**Which pressure gives GeTe (R3m) the wanted minimum optical phonon frequency**

The task is to find the pressure that gives GeTe (R3m) a minimum optical phonon frequency of 64.19 cm⁻¹ within 0.70 cm⁻¹. Each run is a PBEsol calculation in GPAW. Only 0, 1.5, 3 and 6 GPa are available as settings for the runs.

The first run is at 0 GPa and gives 77.83 cm⁻¹.

The opening run was at the limit of the settings and gave too high a value. All other settings are therefore on the same side, and 3 GPa came next. It returned 69.27 cm⁻¹.

Linearly, the last two runs point to about 4.8 GPa. The nearest setting is 6 GPa, and the calculation there gives 64.44 cm⁻¹.

That meets the target within the tolerance, and the search ends there.